Task: find the biaxial strain in the (001) plane at which Si3SnO8 (Cmmm) has a volume per atom of 9.4 Å³ ± 0.1 Å³, using PET-OMat-S in UPET. Runs can be done only at -1, 0, +1 and +2 %.

A first calculation at 0 % yields 9.1 Å³. So far the result is too low, and stretching a crystal usually gives it more volume. The search therefore moves to +1 % and obtains 9.2 Å³. Right direction, too small a step. The next run is further on, at +2 %, and gives 9.4 Å³. That meets the target 9.4 Å³ within the tolerance. Search complete after three runs.